The task: find, among 13 crystals that contain lead, a crystal whose formation energy is 0.7072 eV/atom within 0.1000 eV/atom. We run PBEsol in the unnamed plane-wave code, one candidate at a time. Listed below is the known mean atomic mass for each of the candidates.

```
candidate    structure  mean atomic mass (u)
Pb4Se3S          P-6m2                   137
CdAg2PbTeS3         Cm                    95
SiPbP2           I-42d                    74
Pb3C                Pm                   158
Mn3Ge2Pb        P6/mmm                    86
CoSnPb            Ima2                   128
OsPb             P2_13                   199
BaCaWPbO6          I-4                    66
SiPb9              R3m                   189
Ba2SnPbO6         I4/m                    70
Sn2Pb3S7        I4/mmm                    90
Ge11Pb3            R3m                   101
Pb3SeS2           Immm                   127
```

For crystals that contain lead, earlier results point to a pattern: when the mean atomic mass is higher, the formation energy is mostly higher as well. We choose candidates with that in mind.

The first calculation, for SiPbP2, gives a formation energy of −0.0264 eV/atom.

Below the target, so a higher mean atomic mass is next: Ge11Pb3 with 101 u. Result: 0.1770 eV/atom.

A straight line through the last two results puts the target at a mean atomic mass of about 171 u. The nearest remaining candidate is Pb3C, at 158 u, and it gives 0.6826 eV/atom.

That is close enough to 0.7072 eV/atom. This crystal is the answer, and the search took three runs.